The volume per atom of SrTiO3 (cubic perovskite) depends on the strain along [001] under uniaxial stress. The setting at which it reaches 11.952 Å³, within 0.010 Å³, is located here by calculations with optB88-vdW in SIESTA. Calculations can be performed only at the following settings: -3, -2, -1 and 0 %.

The first run, at 0 %, gives 12.148 Å³.
At this stage the result is too high. It is known that stretching a crystal usually gives it more volume, and the search therefore moves to -2 %, where the value is 12.016 Å³.
Drawing a straight line through the two most recent results, one expects the target at roughly -3.0 %. At -3 %, the nearest setting to this, the value is 11.950 Å³.
This result agrees with the target of 11.952 Å³ within the tolerance, and the search ends after three runs.